The question for Si3GeO8 (Immm) is at which pressure its band gap reaches 6.93 eV, within 0.02 eV. We answer it with PBE0@PBE calculations in GPAW. The crystal structures were relaxed beforehand with PBEsol, a different method from the one used for these values. The available settings are 0, 2, 4, 6 and 8 GPa, and any answer must come from this list.

Our first calculation was done at 2 GPa. It gives 6.76 eV.

The value is below the target. With only one point we cannot yet see the direction, so the next run was at 4 GPa, giving 6.85 eV.

A straight line through the last two runs reaches the target at about 5.8 GPa. The nearest setting available is 6 GPa, and it gives 6.94 eV.

That meets the target of 6.93 eV within the tolerance, which ends the search after three runs.